Among 9 crystals of four elements, we look for one with an elastic constant C11 of 107.37 GPa, to within 10.00 GPa. Candidates are calculated one after another with MACE-MPA-0 in MACE 0.3.16. Previous calculations provide the mean nearest-neighbour distance of all candidates. They are collected in the following table.

```
candidate    structure  mean nearest-neighbour distance (Å)
TiMnBiAs          P3m1                               2.6393
Cs4ZnAsP           R3m                               3.0272
Al3Ga2InN6        P31m                               1.9353
CaNiCuP2         I-4m2                               2.4717
CdFe4P4S        I4/mmm                               2.2162
Li4AlAgPt2        R-3m                               2.5648
Nb3AlCuMo3          R3                               2.5854
Sc2FeGe2Sn4     I4/mmm                               2.6669
MgAlNi6C2       P4/mmm                               2.0388
```

The choice is guided by earlier results for crystals of four elements: in these, a larger mean nearest-neighbour distance mostly comes with a lower elastic constant C11.

The first candidate is Nb3AlCuMo3. Its elastic constant C11 comes out at 296.34 GPa. Too high. Next is a crystal with a larger mean nearest-neighbour distance, namely Cs4ZnAsP (3.0272 Å), which gives 20.20 GPa. To raise the result, Sc2FeGe2Sn4 is taken next, with a smaller mean nearest-neighbour distance of 2.6669 Å. It gives 79.61 GPa. The value is below the target. The next candidate, TiMnBiAs, has a smaller mean nearest-neighbour distance of 2.6393 Å and yields 113.82 GPa. This is the crystal that was looked for. The search took four runs.